The task is to locate the strain along [1-100] under uniaxial stress at which Co (hcp) reaches a transverse strain of 0.35 %, with a tolerance of 0.08 %. Calculations were done with r2SCAN in the unnamed plane-wave code. Only the following settings can be checked: -2, -1, +1 and +2 %.

Run 1 was made at +1 % and gave -0.31 %. Current result: too low. It is known that a crystal that is stretched in one direction usually shrinks across it. That points to -2 %, which gives 0.92 %. From the last two points, a linear estimate places the target at about -0.6 %. The run at -1 %, the closest setting, returns 0.40 %. That is within tolerance of the target, so the search stops here.